We're looking among 10 crystals of space group P-3m1 for one with a bulk modulus of 30 GPa, to within 4 GPa. We work through them one by one, using LDA in Quantum ESPRESSO. For each candidate, the formation energy is already known from earlier calculations, as shown in the table.

```
candidate  formation energy (eV/atom)
Ba3ZnCd2                        -0.25
Y3C2Br                          -0.93
Ba3Zn2Cd                        -0.19
Sn3TeSe2                        -0.38
SrIn2H2                         -0.42
MgPb2S3                         -0.89
CdPb2S3                         -0.60
Sc3Au2Pt                        -0.98
ScGaCu2O4                       -2.10
Sr2CaF6                         -4.19
```

So to pick the next candidate, we lean on what earlier results show for crystals of space group P-3m1: those with a higher formation energy mostly have a lower bulk modulus.

1. Our first calculation is for MgPb2S3, and it gives 70 GPa.
2. The value being too high, the search turns to Ba3Zn2Cd, which has a higher formation energy (-0.19 eV/atom). Its calculated value is 29 GPa.

That's within the tolerance of the target, so we have found our crystal.